Using VASP with AM05, we calculate the effective electron mass of one candidate at a time until one of the 13 crystals that contain phosphorus comes within 0.010 mₑ of 0.593 mₑ. Keep in mind that the structures were not relaxed with the same method: the relaxation was done with r2SCAN.

For each candidate, the band gap is known from previous calculations. We list these values first.

| candidate | structure | band gap (eV) |
|---|---|---|
| Na4Mg4Sb3P | Cm | 0.503 |
| Al3CuP2Se2 | P-4m2 | 0.944 |
| Y2MgP2Br2 | R3m | 1.196 |
| AlIn5P6 | Cm | 0.919 |
| Au3PS3 | R3c | 1.679 |
| Al3In2As3P2 | R3m | 0.869 |
| GaInP2 | P3m1 | 0.636 |
| HgP4 | P2_1/c | 0.630 |
| Al2Ga4P3N3 | C222 | 1.004 |
| Cs2AsPH4O8 | Pm | 4.520 |
| AlGa2As2P | P3m1 | 1.059 |
| Al3AsP2 | P-4m2 | 1.278 |
| Na2Mg2SbP | Cm | 0.408 |

For crystals that contain phosphorus, earlier results give a useful rule: the band gap and the effective electron mass mostly rise together, so a larger band gap points to a larger effective electron mass. We let this guide the search.

The first candidate is HgP4, and its effective electron mass comes out as 0.338 mₑ. That is too low, so we turn to a crystal with a larger band gap: Au3PS3, with 1.679 eV. It gives 0.440 mₑ. Since we are below the target, we move to a larger band gap. The candidate is Cs2AsPH4O8 (4.520 eV), and it gives 0.592 mₑ. That is within the tolerance, so this crystal is the one we wanted.